Our aim is a lattice parameter c of 6.7650 Å for Al3InP4 (Pm), within 0.0020 Å, by choosing the pressure. We find the right setting through PBEsol calculations done with VASP 6.6.1. Only the following settings can be computed: 0, 0.5, 1 and 1.5 GPa.

A first run at 0 GPa gives a value of 6.8064 Å. The result is too high. Physics helps with the next choice here: pressure usually shortens the lattice parameters. Following this, we move to 1 GPa, which gives 6.7784 Å. Fitting a straight line to the last two points, we expect the target at roughly 1.48 GPa. The closest available choice, 1.5 GPa, yields 6.7649 Å. This value is close enough to the target, so the search is finished.

For reference, here are all of these runs again, in the order in which they were made.

```
pressure (GPa)   c (Å)
0               6.8064
1               6.7784
1.5             6.7649
```